# Matching a wanted volume per atom in MgGeN2 (P2_1/c) by changing the biaxial strain in the (010) plane

You want to know what biaxial strain in the (010) plane brings the volume per atom of MgGeN2 (P2_1/c) to 12.651 Å³, give or take 0.020 Å³. I find out with PBEsol in VASP 6.6.1. The available runs cover -2, -1, 0, +1 and +2 %, with nothing in between.

I start at 0 % and get 12.401 Å³. So far the value comes out too low. I choose +2 % next because stretching a crystal usually gives it more volume, and it gives 12.650 Å³. This lies within the tolerance, so I stop the search.